The task is to identify which of 8 crystals of four elements reaches a maximum zone-centre phonon frequency without LO shift of 265.7 cm⁻¹ within 10.0 cm⁻¹. Calculations with PET-OMat-S in UPET treat one candidate at a time.

The following table reports the volume per atom of each candidate from earlier calculations.

<table>
<tr><th>candidate</th><th>structure</th><th>volume per atom (Å³)</th></tr>
<tr><td>Al4SbAs2P</td><td>Cm</td><td>24.37</td></tr>
<tr><td>Ti2Nb3MoN6</td><td>Cm</td><td>10.44</td></tr>
<tr><td>ZrTa2Nb2N5</td><td>R3m</td><td>11.17</td></tr>
<tr><td>Al4Ni3Cu2Ru</td><td>P3m1</td><td>13.86</td></tr>
<tr><td>Al5Ni2CuRu2</td><td>P2/m</td><td>12.90</td></tr>
<tr><td>Cr2Mo2CN3</td><td>P3m1</td><td>9.26</td></tr>
<tr><td>Zr2SiGeTe8</td><td>Pmmm</td><td>32.25</td></tr>
<tr><td>BaPd2AsP</td><td>P4mm</td><td>21.96</td></tr>
</table>

For crystals of four elements, earlier results indicate that the volume per atom and the maximum zone-centre phonon frequency without LO shift mostly move in opposite directions: a larger volume per atom tends to accompany a smaller value of maximum zone-centre phonon frequency without LO shift. The choice of candidates follows this.

First, Al4Ni3Cu2Ru is calculated, giving a maximum zone-centre phonon frequency without LO shift of 378.0 cm⁻¹. Too high a value calls for a larger volume per atom, so BaPd2AsP (21.96 Å³) follows. It gives 265.1 cm⁻¹. This is the crystal that was looked for, and the search ends.